We look for the strain along [110] under uniaxial stress that brings the volume per atom of MnCoNi6 (P4/mmm) to 10.53 Å³, to within 0.01 Å³, with PBEsol calculations run in VASP. No setting other than -3, -2, -1 and 0 % can be run.

The run at 0 % comes first and returns 10.64 Å³. The current result is too high. Because stretching a crystal usually gives it more volume, the step goes to -2 %. It gives 10.53 Å³. The result is close enough to 10.53 Å³, and the search ends here.